Of 10 crystals that contain caesium, one was sought with a band gap of 5.22 eV, within 0.20 eV. The band gap was calculated candidate by candidate, using PBE+D3(BJ) in ABINIT. Values of mean nearest-neighbour distance from earlier calculations, one per candidate:

```
candidate          mean nearest-neighbour distance (Å)
CsBr (CsCl type)                                 3.732
Cs2PbF6 (Fm-3m)                                  2.375
Cs2BrCl (Heusler)                                3.666
Cs2GeF6 (Fm-3m)                                  2.151
Cs2SnI6 (Fm-3m)                                  3.167
CsClO3 (R3m)                                     1.853
CsCl (CsCl type)                                 3.589
Cs2SiF6 (Fm-3m)                                  2.049
CsAu (CsCl type)                                 3.667
Cs2SnBr6 (Fm-3m)                                 2.916
```

Among crystals that contain caesium, a larger mean nearest-neighbour distance had mostly gone with a smaller band gap in earlier results. The search was steered by this. First candidate: Cs2PbF6. Its band gap came out as 3.74 eV. Below target, so the search went to CsClO3, whose mean nearest-neighbour distance of 1.853 Å is smaller. Result: 5.29 eV. That matched the target of 5.22 eV within the tolerance, and the search among crystals stopped here.